## A target volume per atom among crystals that contain tantalum

Using SIESTA and WC, the volume per atom of 15 crystals that contain tantalum is calculated one candidate at a time until a value of 12.818 Å³ within 0.300 Å³ is found. Values of mean atomic mass, already known, are tabulated for the candidates below.

```
candidate   structure  mean atomic mass (u)
Ta5WC6           Cmmm                    97
TaPO5          P4/nmm                    42
LuTaO4           Cmmm                    70
Hf2TaC           Imm2                   137
HfTaNbN3         P3m1                    82
K2TaBiO6        Fm-3m                    56
Ta3Ag      Cu3Au type                   163
TaReB            Fmmm                   126
HfTaWN3          P3m1                    98
TaNbGeSe           P1                   106
TaNb2VN4         Pmm2                    59
TaWN             P3m1                   126
TaRu           P4/mmm                   141
Ta3W2C5          C2/m                    97
Ta4GeC3         P-43m                   104
```

The choice is guided by earlier results for crystals that contain tantalum, in which a higher mean atomic mass mostly came with a larger volume per atom.

The first candidate is Ta5WC6, with a calculated volume per atom of 10.884 Å³.

As the last value lies below the target, TaWN, with a higher mean atomic mass of 126 u, follows. It yields 12.745 Å³.

This crystal is therefore the one sought, and the search ends after two runs.